At which biaxial strain in the (001) plane does the density of states near the Fermi level of VCuTeO (P4/nmm) reach 0.469 states/eV per atom, within 0.005 states/eV per atom? We answered this with calculations using PBEsol in VASP 6.6.1. Calculations are available only at -1, -0.5, 0, +0.5 and +1 %, so the answer is limited to these settings.

Starting at +1 %, we obtain 0.565 states/eV per atom. With the first run at an extreme setting giving too high a value, there was only one way to go, and 0 % was run next, giving 0.514 states/eV per atom.

From a straight line through the two latest points, the target should lie at about −0.88 %. The closest setting, −1 %, gives 0.472 states/eV per atom. This lies within the tolerance around the target of 0.469 states/eV per atom, so the search ends after three runs.

Taken together, the runs described above are shown in the table below in the sequence in which they were done.

```
strain (%),DOS within 0.2 eV of the Fermi level (states/eV per atom)
1,0.565
0,0.514
-1,0.472
```